### Tuning the minimum optical phonon frequency of BaGaGeH (P3m1) by biaxial strain in the (11-20) plane

The study seeks the biaxial strain in the (11-20) plane at which BaGaGeH (P3m1) has a minimum optical phonon frequency of 88 cm⁻¹, within 1 cm⁻¹. We run r2SCAN in GPAW to find it. Runs are available at 0, +1.5, +3 and +4.5 % and at no other setting.

The first run, at 0 %, gives 101 cm⁻¹. With the first run at an end setting already too high, the search continues in the one direction left open. It tries +3 % and obtains 88 cm⁻¹. This falls inside the tolerance, and no further run is needed.